At which strain along [010] under uniaxial stress does the volume per atom of Al5Rh (Amm2) come to 15.161 Å³, within 0.020 Å³? We answer this with MACE-MPA-0 runs in MACE. The setup allows runs at -1.5, 0, +1.5 and +3 % and at no other settings.

We start at 0 % and get 15.046 Å³.

We know that stretching a crystal usually gives it more volume. With the value too low, the next setting is +3 %, and it returns 15.249 Å³.

From the last two runs a straight line gives roughly +1.7 %. We take +1.5 % as the nearest setting. Result: 15.150 Å³.

This meets the target of 15.161 Å³, so no further runs are needed.

All runs so far appear here in order:

| strain (%) | volume per atom (Å³) |
|---|---|
| 0 | 15.046 |
| 3 | 15.249 |
| 1.5 | 15.150 |